Finding the share of Zn replaced by Hg that gives MgZnO2 (P-4m2) a chosen density

For MgZnO2 (P-4m2), we search for the share of Zn replaced by Hg that brings the density to 5.528 g/cm³, accepting any result within 0.200 g/cm³. All runs use PBEsol in the unnamed plane-wave code. Runs are available at 0, 33.3, 66.7 and 100 % and at no other settings.

The search opens with a run at 66.7 %, which gives 6.519 g/cm³. The value lies above the target. One point does not show the direction of change, so we try 0 % next and get 4.274 g/cm³. The linear estimate from the last two runs is about 37 %. The nearest setting we can use is 33.3 %, and it gives 5.489 g/cm³. The result is close enough to the target of 5.528 g/cm³, and no further runs are needed.